Objective: find the share of Se replaced by S at which the elastic constant C11 of ZrSe2 (CdI2 type) reaches 118 GPa, within 1 GPa. Method: HSE06+D3 calculations in VASP. Calculations can be carried out for 0, 25, 75 and 100 % only, and at no other setting.

The first run, at 75 %, gives 130 GPa. This is above the target. One run does not show which direction to go, so a second run is made at 25 %. It gives 118 GPa. The target of 118 GPa is met within tolerance, and the search stops here.